Which biaxial strain in the (010) plane brings the maximum zone-centre phonon frequency without LO shift of TiNi (P2_1/m) to 255.7 cm⁻¹? We accept results within 1.0 cm⁻¹. Each run is done with the unnamed plane-wave code at the r2SCAN level. The list of possible settings is fixed: -4.5, -3, -1.5 and 0 %. Runs at other settings are not possible.

We start at −3 %. The result is 272.7 cm⁻¹. The result lies above the target. A second run at −1.5 % should show the direction. It gives 263.7 cm⁻¹. A straight line through the last two runs reaches the target at about −0.2 %. The nearest available setting is 0 %, which gives 256.3 cm⁻¹. That is within the tolerance of the target. The search ends here.